# Tuning the density of CaBe2CS (P3m1) through the biaxial strain in the (0001) plane

The task is to find the biaxial strain in the (0001) plane at which CaBe2CS (P3m1) has a density of 2.515 g/cm³, within 0.006 g/cm³. Calculations with SevenNet-l3i5, run in SevenNet 0.13.0, provide the answer. The available runs cover 0, +1.2, +2.4 and +3.6 % and nothing in between.

At 0 %, the first calculation yields 2.599 g/cm³. It is known that stretching a crystal usually lowers its density. With the current value too high, the search moves to +2.4 % and obtains 2.513 g/cm³.

This lies close enough to the target to end the search. An interpolation between the runs places exactly 2.515 g/cm³ near +2.34 %.